For HfTi4CN4 (R3m), the question is which biaxial strain in the (0001) plane yields a mean nearest-neighbour distance of 2.0704 Å, within 0.0008 Å. The answer is sought through GFN1-xTB calculations performed with tblite. Only the settings -2.25, -1.5, -0.75 and 0 % are accessible to the calculations.

At -0.75 %, the initial calculation yields 2.0814 Å. At this stage the result is too high. It is known that stretching a crystal usually moves its atoms apart. The search therefore moves to -1.5 %, where the value is 2.0758 Å. The straight line through the previous two results meets the target at about -2.22 %. Taking the nearest available setting, -2.25 %, the value obtained is 2.0705 Å. This meets the target within the tolerance. The search concludes after three runs.